We ask at which biaxial strain in the (0001) plane the band gap of ZrHf3Se4S4 (P3m1) reaches 0.58 eV, within 0.01 eV, and answer with LDA calculations in Quantum ESPRESSO 7.5. A relaxation with PBE+D3(BJ) precedes these calculations and fixes the structures. Runs are available at 0, +0.8, +1.6 and +2.4 % and at no other setting.

The first run, at +0.8 %, gives 0.51 eV. Too low so far. Lacking a direction from a single run, we calculate at +1.6 % and obtain 0.55 eV. The linear estimate from the last two runs points to about +2.20 %, so we run at +2.4 %, the closest available setting. It yields 0.58 eV. This meets the target: at +2.4 %, the value is 0.58 eV, after three runs in total.

The next table gives each run from the description above in its original order.

| strain (%) | band gap (eV) |
|---|---|
| 0.8 | 0.51 |
| 1.6 | 0.55 |
| 2.4 | 0.58 |